### Tuning the change in volume per atom of CdS (zinc blende) through the pressure

The question for CdS (zinc blende) is this: at which pressure does its change in volume per atom come to -9.701 %, within 0.300 %? Calculations with PBEsol in Quantum ESPRESSO will tell us. The calculations, however, can be carried out only at 2, 4, 6 and 8 GPa, so any answer has to come from among these settings.

The search opens with a run at 2 GPa, which gives -3.058 %. The first run was made at one end of the range of settings, and its value came out too high. Only settings on one side of it are left to try, so we turn next to 4 GPa, which gives -5.590 %. If we draw a straight line through the last two results, it meets the target at roughly 7.2 GPa. We therefore run at 8 GPa, the closest setting available, and obtain -9.778 %. Since this is within the tolerance of the target, the search ends at this point.